**The biaxial strain in the (100) plane at which GeS (Pnma) reaches a target minimum direct gap**

For GeS (Pnma), we search for the biaxial strain in the (100) plane that brings the minimum direct gap to 0.99 eV. A result within 0.01 eV counts as a match. The method is LDA, and the program is GPAW. The crystal structures were relaxed with rev-vdW-DF2 before these calculations. Only the following settings are possible for the runs: -1.5, -1, -0.5 and 0 %.

We begin with a run at 0 %. It gives 1.07 eV. The search started at one end of the range, and the result was too high. That leaves only the settings on one side. I chose -1 % for the next run. The result was 0.90 eV. A linear estimate from the last two runs gives about -0.47 %. The closest setting we have is -0.5 %. The run there gives 0.99 eV. This is within the tolerance of the target, so the search ends.